# Tuning the electronic permittivity of BiIO (P4/nmm) by biaxial strain in the (001) plane

Using VASP and PBE+D3(BJ), a series of runs was performed on BiIO (P4/nmm) to locate the biaxial strain in the (001) plane at which its electronic permittivity equals 7.88 within 0.01. The available settings are limited to -0.8, 0, +0.8 and +1.6 %.

The search begins at 0 %, where the result is 7.93. The value is too high. To establish which way to move, a further run is made at +0.8 %, with the result 8.01. A linear estimate from the last two results places the target near -0.50 %, so the next run is made at -0.8 %, yielding 7.88. This agrees with the target of 7.88 within the tolerance, and the search ends after three runs.